To find a crystal with a change in volume per atom of 5.28 % (within 0.30 %) among 10 chlorine-doped crystals, I ran PBE calculations in VASP 6.6.1, one candidate after another.

From earlier calculations, the distance to the site's neighbours of each candidate is as follows:

```
candidate,crystal structure,defect,mean distance to neighbours (Å)
ZnGeSeC,R3m,"Cl-doped, cell of 28 atoms",2.5280
Al2O3,R-3c,"Cl-doped, cell of 40 atoms",2.2470
BaSr2Ti3O9,P-3m1,"Cl-doped, cell of 30 atoms",2.4419
ZnCd2TeSeS,Pmm2,"Cl-doped, cell of 24 atoms",2.8963
ZrTiO4,Pmc2_1,"Cl-doped, cell of 24 atoms",2.5753
ZnTe,zinc blende,"Cl-doped, cell of 32 atoms",2.7573
TiO2,P4_2/mnm,"Cl-doped, cell of 24 atoms",2.4047
Sc2H3F3,R32,"Cl-doped, cell of 32 atoms",2.4857
InTe,rock salt,"Cl-doped, cell of 32 atoms",3.1785
YB2C2,P4/mbm,"Cl-doped, cell of 30 atoms",2.2677
```

Among chlorine-doped crystals, a larger distance to the site's neighbours usually goes with a smaller change in volume per atom, at least in earlier results. That steered which candidates I picked. For Cl-doped ZrTiO4, the first candidate, the change in volume per atom came out as -0.77 %. That is too low, so the next candidate had a smaller distance to the site's neighbours: Cl-doped Al2O3, at 2.2470 Å. It gave 5.76 %. Fitting a straight line to the last two results gives a distance to the site's neighbours of 2.2711 Å or so for the target. Among the rest, Cl-doped YB2C2 is closest at 2.2677 Å, and its value came to 6.06 %. Cl-doped YB2C2 went the wrong way, contrary to the rule of thumb, which shows that the distance to the site's neighbours is not the whole story. With the result too high, I turned to Cl-doped TiO2, which has a larger distance to the site's neighbours (2.4047 Å), and obtained 5.41 %. So this is the crystal in question, and the search ended after four runs.